For NbNO (P2_1/c), we want a volume per atom of 10.964 Å³ (within 0.020 Å³) and ask which strain along [001] under uniaxial stress gives it. Calculations with PET-MAD-S 1.6 in UPET were used to find out. Only the settings -3, -1.5, 0, +1.5 and +3 % were possible for the runs.

The first run, at 0 %, gives 10.762 Å³. Since stretching a crystal usually gives it more volume and our value was too low, it made sense to try +3 % next. That run gave 10.950 Å³. That lies within the tolerance of the target, so no more runs are needed.